Finding a crystal with a target density among crystals that contain nickel

Among 9 crystals that contain nickel, I look for a density of 9.8 g/cm³ within 0.1 g/cm³. Each candidate is calculated in turn with LDA in VASP.

The following table lists the mean atomic mass of all candidates, which is known beforehand.

| candidate | structure | mean atomic mass (u) |
|---|---|---|
| NiAg2Sn | F-43m | 98.3 |
| FeNi3Pt4 | P-4m2 | 126.5 |
| NiCu2 | Immm | 61.9 |
| MnGa2Ni | Heusler | 63.3 |
| FeNi3 | Pmmm | 58.0 |
| Hf2NiPtSi4 | Pm | 90.4 |
| AlNi2Ru | Heusler | 61.4 |
| Fe4Ni | Fmmm | 56.4 |
| NbNiSi | half-Heusler | 59.9 |

Earlier results for crystals that contain nickel show that those with a higher mean atomic mass mostly have a higher density. I use this trend to guide the choice of the next candidate.

A first calculation for FeNi3Pt4 yields 16.5 g/cm³. The value lies above the target, so I select MnGa2Ni, with a lower mean atomic mass of 63.3 u. I find 9.1 g/cm³. Too low. A crystal with a higher mean atomic mass comes next, namely Hf2NiPtSi4 at 90.4 u, which gives 9.8 g/cm³. This crystal matches the target of 9.8 g/cm³ within the tolerance, so it is the one I was looking for. The search took three runs.